The aim of this numerical experiment is to find the biaxial strain in the (10-10) plane at which the strain normal to the plane of Ni3Pb2Se2 (R-3m) reaches 1.9 %, within 0.2 %, using PBEsol calculations in VASP 6.6.1. Runs are available at -1.5, -0.75, +0.75 and +1.5 % and at no other setting.

Starting at +1.5 %, we obtain -1.6 %. As the current result is too low and a crystal that is stretched in a plane usually gets thinner across it, the search continues on the side this indicates, with -0.75 %. That run gives 0.9 %.

A linear estimate based on the two latest runs puts the target near -1.65 %. Running at -1.5 %, the nearest available setting, we obtain 1.8 %. The result therefore agrees with the target of 1.9 % within the tolerance, and no further runs are needed.